Candidates from a set of 10 crystals of the WC type are calculated one at a time with optB88-vdW in CP2K, until one shows a maximum zone-centre phonon frequency without LO shift of 477.72 cm⁻¹ within 10.00 cm⁻¹. The following table gives the mean nearest-neighbour distance of each candidate as obtained in earlier calculations.

| candidate | mean nearest-neighbour distance (Å) |
|---|---|
| NbP | 2.560 |
| TaN | 2.231 |
| TiS | 2.489 |
| NbAs | 2.654 |
| AlCu | 2.603 |
| VN | 2.067 |
| NbN | 2.246 |
| TaAs | 2.640 |
| ZrS | 2.654 |
| HfS | 2.614 |

Earlier results for crystals of the WC type show that those with a larger mean nearest-neighbour distance mostly have a lower maximum zone-centre phonon frequency without LO shift, and this trend guides the choice among the candidates.

The first candidate, ZrS, gives 315.17 cm⁻¹. Being below the target, this points to a crystal with a smaller mean nearest-neighbour distance, and NbN, at 2.246 Å, yields 507.87 cm⁻¹. This is too high, so we turn to a crystal with a larger mean nearest-neighbour distance: TiS, with 2.489 Å, gives 366.57 cm⁻¹. Search terminated without result. From the results so far and the search rule, the sought crystal should have a mean nearest-neighbour distance between 2.246 Å and 2.489 Å. None of the untried candidates falls in this interval. Closest value obtained: 507.87 cm⁻¹, for NbN.